### Finding the biaxial strain in the (10-10) plane that gives NiAs (NiAs type) the wanted density

We look for the biaxial strain in the (10-10) plane that gives NiAs (NiAs type) a density of 7.900 g/cm³, within 0.010 g/cm³, using PBEsol calculations in VASP. Runs can only be set up at the following settings: -1.5, 0, +1.5 and +3 %.

We start at 0 % and obtain 7.989 g/cm³. So far the result is too high, and it is known that stretching a crystal usually lowers its density. The search therefore continues with +3 % and obtains 7.788 g/cm³.

Next, a linear estimate from the last two runs gives about +1.3 %, so the run is made at +1.5 %. It gives 7.894 g/cm³. With this, the result is within the tolerance and we stop after three runs.

Below, each run appears in the order it was made.

| strain (%) | density (g/cm³) |
|---|---|
| 0 | 7.989 |
| 3 | 7.788 |
| 1.5 | 7.894 |